Calculations with PBEsol in Quantum ESPRESSO 7.5 are used to locate the pressure at which the lattice parameter c of AlSb (R-3m) reaches 14.51 Å to within 0.03 Å. Runs are limited to 0, 2, 4 and 6 GPa, and no intermediate settings are available.

We begin at 0 GPa, which gives 14.77 Å. So far the value is too high. It is known that pressure usually shortens the lattice parameters. The search therefore moves to 2 GPa, which gives 14.60 Å. Moving further in the same direction, to 4 GPa, is the next step, since the last one was right but insufficient. It gives 14.45 Å. No setting meets the tolerance. The target of 14.51 Å lies between the results for the neighbouring settings 2 GPa and 4 GPa, but neither is close enough. The closer of the two is 4 GPa, with 14.45 Å, and a straight line between the two results reaches the target at about 3.2 GPa.